Formation energy among crystals of four elements

Question: which of 14 crystals of four elements has a formation energy of -1.606 eV/atom, within 0.080 eV/atom? The formation energy is calculated with PBEsol in GPAW 26.7.0, one candidate at a time.

Earlier calculations give the volume per atom of each candidate:

```
candidate            volume per atom (Å³)
Ca2ScReO6 (Fm-3m)                   12.26
TiCdSb2S6 (R3)                      22.13
ScTaPb2O6 (P4/mmm)                  13.29
Al2Cu2Au3Pd2 (P3m1)                 14.83
CdCu2SnSe4 (I-4)                    24.06
Zr3TeSe3S2 (R3)                     24.98
ZrTiCo4Si4 (C2/m)                   12.89
Na2TlWF6 (Fm-3m)                    19.98
ZrHf2CN2 (I4/mmm)                   11.85
ZrSnSe2S2 (Cmm2)                    24.62
Sr2PtTeO6 (C2/m)                    15.83
NaMg2AlSe4 (I-42m)                  26.15
CdPb2Te2S (P-3m1)                   28.34
Ba3SrSn4O12 (Pmm2)                  13.85
```

The choice rests on earlier results for crystals of four elements. In these, the volume per atom and the formation energy mostly rise together.

The first candidate is TiCdSb2S6. Its formation energy comes out at -0.625 eV/atom. The last result is too high. So a crystal with a smaller volume per atom is next: Al2Cu2Au3Pd2, with 14.83 Å³. It gives -0.369 eV/atom. Al2Cu2Au3Pd2 breaks the rule of thumb. Its result lies further from the target. Other factors besides the volume per atom matter. The search continues. Since the result is too high, the next candidate has a smaller volume per atom. This is ZrHf2CN2, with 11.85 Å³. Its result: -1.638 eV/atom. The tolerance is met, so this is the crystal we wanted.